This section reports on a search for the strain along [001] under uniaxial stress at which HfGe2SnO8 (I-4) attains a density of 7.60 g/cm³, with a tolerance of 0.01 g/cm³. All runs use PBEsol in VASP. The available settings are limited to -1.6, -0.8, 0, +0.8 and +1.6 %, and calculations at intermediate values are not possible.

The initial run was made at 0 % and produced 7.66 g/cm³. The value obtained so far is too high. Since stretching a crystal usually lowers its density, the next run was made at +1.6 %, which gives 7.59 g/cm³. This lies within the tolerance of the target, and the search is concluded after two runs. Between the runs, an interpolation places the exact value of 7.60 g/cm³ at about +1.371 %.